# Finding the strain along [0001] under uniaxial stress at which Cd5TeS4 (R3m) has a given transverse strain

Exercise: at which strain along [0001] under uniaxial stress does the transverse strain of Cd5TeS4 (R3m) reach -0.28 %, within 0.05 %? We answer this with calculations using SevenNet-0 in SevenNet 0.13.0. A calculation is possible at -1.5, -0.75, +0.75 and +1.5 %, but at no other setting.

The first run is at -1.5 %. It gives 0.50 %. We have a value that is too high. It is known that a crystal that is stretched in one direction usually shrinks across it. This points to +0.75 % as the next setting. That run gives -0.25 %. This is within the tolerance, so the search ends.